We want to find the thickness of a film with (110) faces that brings the mean nearest-neighbour distance of Li (bcc) to 2.9494 Å, give or take 0.0001 Å, using r2SCAN in GPAW 26.7.0. Runs can be done at 7.3, 9.7, 12.1 and 14.6 Å, but not at any setting in between or beyond.

At 12.1 Å, the first result is 2.9491 Å. Since the result is too low and the direction is not yet known, we make a second run at 14.6 Å. The result is 2.9494 Å. That falls close enough to 2.9494 Å, and the search is done.